# Finding the pressure at which BN (P6_3/mmc) reaches a given lattice parameter a

Using rev-vdW-DF2 in VASP, we search for the pressure at which the lattice parameter a of BN (P6_3/mmc) lies within 0.0010 Å of 2.4994 Å. Runs are available only at 0, 1.5, 3 and 6 GPa, and no intermediate settings may be used.

The first run, at 0 GPa, gives 2.5099 Å.

So far the value is too high. Since pressure usually shortens the lattice parameters, the next setting should lie on the side that corrects this, and we therefore try 3 GPa, which gives 2.5030 Å.

A straight line through the last two runs reaches the target at about 4.6 GPa. The nearest available setting is 6 GPa, and it gives 2.4968 Å.

The search therefore ends without a setting that satisfies the tolerance. Between the neighbouring settings 3 GPa and 6 GPa the result passes through the target of 2.4994 Å, but neither run lands close enough to it. The best we can offer is 6 GPa, with 2.4968 Å. Interpolating linearly between the two results, we would expect to reach the target at about 4.7 GPa.

The table below lists all the runs described above, in the order in which they were made.

| pressure (GPa) | a (Å) |
|---|---|
| 0 | 2.5099 |
| 3 | 2.5030 |
| 6 | 2.4968 |